This problem asks for the biaxial strain in the (001) plane that brings the band gap of SrSe (rock salt) to 1.886 eV, within 0.020 eV. Each run is a PBEsol calculation in VASP 6.6.1. A run may be performed at each of the settings -3, -1.5, 0, +1.5 and +3 %, but at no other setting.

The initial calculation at 0 % yields 2.024 eV.

As the value exceeds the target and one point gives no direction, a second calculation is carried out at +3 %. It yields 2.081 eV.

The result moved away from the target. The next run is therefore made at -3 %, on the other side, and gives 1.851 eV.

Drawing a straight line through the last two points puts the target near -2.1 %. The next run is therefore made at -1.5 %, the nearest available setting, and gives 1.942 eV.

Since -3 % and -1.5 % are adjacent settings whose results enclose the target of 1.886 eV, and neither lies within the tolerance, no suitable setting exists. The best available is -3 %, giving 1.851 eV. A linear estimate between the two results puts the target at about -2.4 %.

The runs described above are listed in the table below, in the order in which they were carried out.

| strain (%) | band gap (eV) |
|---|---|
| 0 | 2.024 |
| 3 | 2.081 |
| -3 | 1.851 |
| -1.5 | 1.942 |